Finding the strain along [0001] under uniaxial stress that gives SiGe2Sn (R3m) a chosen transverse strain

At which strain along [0001] under uniaxial stress does the transverse strain of SiGe2Sn (R3m) come to 0.215 %, within 0.050 %? We determine this with GFN1-xTB in tblite. Calculations are possible at -1.6, -0.8, +0.8 and +1.6 % and at no intermediate or further settings.

We start at -1.6 % and obtain 0.468 %. The value so far is too high. Since a crystal that is stretched in one direction usually shrinks across it, the next run moves to +0.8 %, which gives -0.212 %. A straight line through the two latest results crosses the target near -0.71 %. We therefore calculate at -0.8 %, the nearest setting, and get 0.235 %. The result of 0.235 % at -0.8 % satisfies the target, and we end the search after three runs.

The table below lists every run described above in the order in which it was made.

\begin{tabular}{lr}
\hline
strain (\%) & transverse strain (\%) \\
\hline
-1.6 & 0.468 \\
0.8 & -0.212 \\
-0.8 & 0.235 \\
\hline
\end{tabular}